**Looking through crystals that contain hafnium for a set value of linear thermal expansion coefficient at 300 K**

Runs with PBEsol in Quantum ESPRESSO 7.5 are made on 12 crystals that contain hafnium, one candidate at a time, to find one with a linear thermal expansion coefficient at 300 K of 7.40 ×10⁻⁶/K to within 0.30 ×10⁻⁶/K.

The shear modulus of each candidate is known from earlier calculations:

| candidate | shear modulus (GPa) |
|---|---|
| HfGeO4 (I4_1md) | 100.69 |
| HfAl3 (I4/mmm) | 89.76 |
| Y2HfB6 (R-3m) | 191.43 |
| HfInAg2 (Heusler) | 29.40 |
| Hf2TiB6 (R-3m) | 254.23 |
| HfPd2 (I4/mmm) | 43.45 |
| Hf2NbC2N (I4mm) | 198.21 |
| HfSi (Cmcm) | 98.43 |
| HfAu2 (I4/mmm) | 39.49 |
| HfAl3 (Cu3Au type) | 68.66 |
| Hf3NbC4 (Pm-3m) | 202.65 |
| HfZn3 (Cu3Au type) | 50.29 |

As a guide: in earlier results for crystals that contain hafnium, a higher shear modulus usually came with a smaller linear thermal expansion coefficient at 300 K.

A first run on HfAl3 (I4/mmm) returns a linear thermal expansion coefficient at 300 K of 10.11 ×10⁻⁶/K. That is too high, so a crystal with a higher shear modulus is next: Y2HfB6, whose shear modulus is 191.43 GPa. It gives 5.68 ×10⁻⁶/K. That is too low, so a crystal with a lower shear modulus is next: HfGeO4, whose shear modulus is 100.69 GPa. It gives 4.39 ×10⁻⁶/K. With HfGeO4 the value moved away from the target rather than towards it, which shows that shear modulus is not the whole story. The search continues. As the result is below the target, the next candidate should have a lower shear modulus. HfSi, at 98.43 GPa, comes out at 7.28 ×10⁻⁶/K. That matches the target of 7.40 ×10⁻⁶/K. Search closed after four runs.